We determine the biaxial strain in the (0001) plane at which the minimum direct gap of MgZn5Te2S4 (P3m1) reaches 0.46 eV within 0.01 eV, using PBEsol calculations in SIESTA. Calculations are available only at the following settings: 0, +1.5, +3 and +4.5 %.

The first run, at +1.5 %, gives 0.28 eV. The result is below the target. A single run does not indicate the direction, so 0 % is tested next, giving 0.18 eV. A linear fit to the two most recent results places the target near +4.2 %. At +4.5 %, the nearest setting available, the result is 0.46 eV. This agrees with the target within the tolerance. The search ends after three runs.